Data for crystals that contain germanium: locating a given mean nearest-neighbour distance

This section records a search among 14 crystals that contain germanium for one with a mean nearest-neighbour distance of 2.38 Å, with a tolerance of 0.04 Å. Candidates are calculated one after another with vdW-DF-cx using SIESTA. The table below gives the known mean atomic mass of each candidate.

```
candidate       structure  mean atomic mass (u)
ZrSi3Ge2C2           P3m1                  43.1
Si3GeSnC3             R3m                  39.0
ZrCo6Si2Ge4         P-6m2                  60.9
CuGeAsSe              R3m                  72.5
Co2Ni2SiGe3            Pm                  60.2
ZrTa3Si3Ge             Pm                  98.9
BaMgGe       half-Heusler                  78.1
Si3Ge2C                Cm                  40.3
Ge5Sn               I-4m2                  80.3
SiGeO4               Cmmm                  27.5
ZrTiGe2            P4/mmm                  71.1
Ni4SiGe3               Pm                  60.1
LiGaGe       half-Heusler                  49.8
Ge2PbTe3             Immm                 122.5
```

For crystals that contain germanium, previous results indicate that the mean atomic mass and the mean nearest-neighbour distance tend to rise together, a higher mean atomic mass mostly accompanying a larger mean nearest-neighbour distance. The next candidate is chosen with this in mind.

The first calculation, for Co2Ni2SiGe3, yields 2.32 Å.

Since the result falls short of the target, ZrCo6Si2Ge4 is chosen next for its higher mean atomic mass of 60.9 u. Its value is 2.41 Å.

The search therefore ends here, after two runs, with this crystal as the answer.